## Solution sheet: elastic constant C44 of crystals that contain tellurium

The candidates are 12 crystals that contain tellurium. The goal is an elastic constant C44 of 15.19 GPa, within 2.00 GPa. We calculate the elastic constant C44 of one candidate after another, with LDA in Quantum ESPRESSO 7.5. Each candidate has a known mean nearest-neighbour distance from earlier calculations. See the table.

```
candidate	mean nearest-neighbour distance (Å)
SnTe (rock salt)	3.1179
GaInCdTe4 (I-4)	2.6634
CaTe (rock salt)	3.1042
Zn4TeO7 (F-43m)	1.9055
MgTe (wurtzite)	2.7565
HgTe (wurtzite)	2.7936
ZnHg2Te3 (I-4m2)	2.7047
Sn3TeSe2 (P-3m1)	2.9783
SrTe (rock salt)	3.2629
BaTe (rock salt)	3.4371
LiSbTe2 (R-3m)	2.9561
ZnTe (zinc blende)	2.5973
```

For crystals that contain tellurium, those with a larger mean nearest-neighbour distance mostly have a lower elastic constant C44. This guides the choice.

Sn3TeSe2 is calculated first. Its elastic constant C44 is 53.38 GPa. The value is too high. A larger mean nearest-neighbour distance should help, so we try BaTe (3.4371 Å). It gives 11.27 GPa. Draw a straight line through the last two results. It meets the target at a mean nearest-neighbour distance of about 3.3944 Å. So we try SrTe, whose mean nearest-neighbour distance is 3.2629 Å. It gives 15.54 GPa. This crystal fits. The search stops here.